r2SCAN+rVV10 calculations in VASP are used to find the pressure that gives Ca2GeSnF8 (P4mm) a change in volume per atom of -5.9 %. A result within 0.2 % counts as a match. The settings that can be computed are 1, 2, 3 and 4 GPa.

First run: -4.2 % at 2 GPa.

The value lies above the target. A second point is needed. At 3 GPa, the result is -5.9 %. This is within the tolerance of the target. The search ends.